**Selecting among films with (001) faces that contain oxygen by electron affinity**

The task is to find which of 12 films with (001) faces that contain oxygen has an electron affinity of 2.73 eV, within 0.10 eV. The electron affinity is calculated for one candidate at a time with PBE in Quantum ESPRESSO.

For each candidate, the band gap is already known from earlier calculations:

```
candidate       crystal structure                    film  band gap (eV)
NaBiO2(001)                  C2/c                   4.8 Å            2.4
CrO2(001)                P4_2/mnm                   5.8 Å            0.7
HfSiO4(001)                I4_1/a                   7.9 Å            4.7
NbInO4(001)                  P2/c                  10.4 Å            2.5
HfTiO4(001)                  P2/c                   7.7 Å            2.4
VMnO4(001)                 P2_1/c                   7.3 Å            0.3
CO2(001)                 P4_12_12                   7.1 Å            5.5
BaAgO2(001)                     –  9 Å, Ba at the surface            0.9
Lu2Sc2SO5(001)                  –  12 Å, S at the surface            1.7
ZnSn2O5(001)                 Cmcm                  10.4 Å            0.7
Ba2SnO4(001)               I4/mmm                  20.2 Å            2.3
MgSiO3(001)                  Pnma                   9.7 Å            3.4
```

In films with (001) faces that contain oxygen, the electron affinity is mostly smaller when the band gap is larger, as earlier results show. The search uses this trend to pick candidates.

The search starts with NbInO4(001), which gives 4.20 eV. With the value too high, HfSiO4(001) follows, with a larger band gap of 4.7 eV. It yields 2.74 eV. This crystal meets the target of 2.73 eV, found after two runs.